The task is to pick from 9 sheets that contain selenium one whose in-plane Young's modulus is 118.51 N/m, to within 3.00 N/m. I run MACE-MPA-0+D3(BJ) calculations in MACE 0.3.16 for one candidate after another. For each candidate I already know the mean nearest-neighbour distance from earlier calculations:

| candidate | mean nearest-neighbour distance (Å) |
|---|---|
| BiSbTeSe2 | 2.906 |
| SbAsTeSe2 | 2.778 |
| WMoSe4 | 2.532 |
| ScSbTeSe2 | 2.809 |
| GaSe | 2.464 |
| Bi2Se3 | 2.905 |
| InSbTeSe2 | 2.825 |
| GaInSe2 | 2.533 |
| InSe | 2.667 |

I choose using a trend from earlier results for sheets that contain selenium: where the mean nearest-neighbour distance is larger, the in-plane Young's modulus is mostly lower.

My first choice is BiSbTeSe2, which gives 44.20 N/m. Too low. I move to a smaller mean nearest-neighbour distance and choose WMoSe4 (2.532 Å), which gives 123.87 N/m. The straight line through the last two results crosses the target at a mean nearest-neighbour distance of about 2.557 Å. I therefore calculate GaInSe2 (2.533 Å), which gives 57.09 N/m. Answer: no match found. Going by the results so far and the rule I followed, the mean nearest-neighbour distance of the wanted crystal should lie between 2.532 Å and 2.533 Å. No untried candidate falls in this interval. The nearest value came from WMoSe4, with 123.87 N/m.